Here we search 10 crystals of space group I-4m2 for an effective electron mass of 0.506 mₑ. The tolerance is 0.020 mₑ. We calculate one candidate after the other with r2SCAN in VASP.

Earlier calculations give the minimum direct gap of each candidate. Here they are.

\begin{tabular}{lr}
\hline
candidate & minimum direct gap (eV) \\
\hline
MgCd2Se3 & 1.7 \\
Ga2CuPSe2 & 0.6 \\
AlIn4As5 & 0.5 \\
TaAlSiGeO8 & 4.7 \\
Cd4HgSe5 & 0.6 \\
Mg3Hg2S5 & 1.4 \\
Pb4TeSeS2 & 0.4 \\
Lu2ScInN4 & 1.1 \\
Al2BAsP2 & 1.1 \\
ScTaO4 & 3.5 \\
\hline
\end{tabular}

To choose, we use what earlier results show for crystals of space group I-4m2. Those with a larger minimum direct gap mostly have a larger effective electron mass as well. We begin with AlIn4As5 and get 0.036 mₑ. That is too low. So next we pick a crystal with a larger minimum direct gap: MgCd2Se3, at 1.7 eV. It gives 0.144 mₑ. We are below the target. So we look for a larger minimum direct gap. ScTaO4, at 3.5 eV, gives 0.515 mₑ. That is close enough to 0.506 mₑ. This crystal is the one we wanted.